Candidates from films that contain tungsten with a target net spin moment per atom

Which of 10 films that contain tungsten has a net spin moment per atom of 0.77 μB, within 0.03 μB? The net spin moment per atom is calculated for one candidate at a time with PBEsol in the unnamed code. Previously calculated mean nearest-neighbour distance for each candidate:

```
candidate          crystal structure                    film  mean nearest-neighbour distance (Å)
NiWO4(110)                      P2/c                  10.6 Å                                 1.87
Nb2VWO8(010)                    Cmm2                   3.4 Å                                 1.94
Mn2Ni5W3(110)                      –  9 Å, Mn at the surface                                 2.52
MnW(010)                        Cmm2                   4.2 Å                                 2.46
CuWO4(001)                      P2/c                   5.0 Å                                 1.80
CoW(11-20)                   WC type                   8.1 Å                                 2.46
Zr3TiW2C6(11-20)                   –  9 Å, Ti at the surface                                 2.14
MnGa2Ni4W(100)                     –   8 Å, W at the surface                                 2.47
MnCo2Ni2Pt2W(110)                  –   8 Å, W at the surface                                 2.45
Zr3VW2C6(11-20)                    –   9 Å, V at the surface                                 2.11
```

In earlier results for films that contain tungsten, the net spin moment per atom is mostly larger when the mean nearest-neighbour distance is larger. This is used to choose the next candidate.

For CuWO4(001), the first candidate, the net spin moment per atom comes out as 0.17 μB.

The result falls short of the target. Next is a crystal with a larger mean nearest-neighbour distance, MnCo2Ni2Pt2W(110) (2.45 Å), which gives 0.78 μB.

This crystal meets the criterion, so no further candidates are checked.